# Looking through crystals that contain selenium for the right bulk modulus

We had 15 crystals that contain selenium and wanted one with a bulk modulus of 21.5 GPa, give or take 2.0 GPa. Each candidate took its own PBE calculation in GPAW, one after the other.

Earlier calculations had already given us the volume per atom of all the candidates. They are listed here.

```
candidate           volume per atom (Å³)
ZnHgSe2 (R3m)                      26.97
HgCdSe2 (P-4m2)                    30.20
NaLi2AgSe2 (P-4m2)                 21.55
MgCdSeS (Pmm2)                     26.23
TlSe (I4/mcm)                      30.23
Cd4Te2SeS (Pmm2)                   31.59
Hg2SeS (R-3m)                      23.04
Cd2HgSe3 (Imm2)                    29.98
MgSe (rock salt)                   20.84
ZnHgSe2 (P3m1)                     27.06
AlGaSe3 (Cc)                       26.17
GeSe (R3m)                         23.48
K4SeS (P4/mmm)                     36.34
Zn5CdSeS5 (P3m1)                   21.61
CaGa2Se4 (I-4)                     27.88
```

Earlier work on crystals that contain selenium had shown that a larger volume per atom mostly meant a lower bulk modulus, so we chose accordingly.

1. Our first calculation was for GeSe and gave a bulk modulus of 36.5 GPa.
2. It was too high, so we went for a crystal with a larger volume per atom. That was CaGa2Se4, at 27.88 Å³, and it came out at 21.6 GPa.

This was the crystal we wanted, so we stopped there.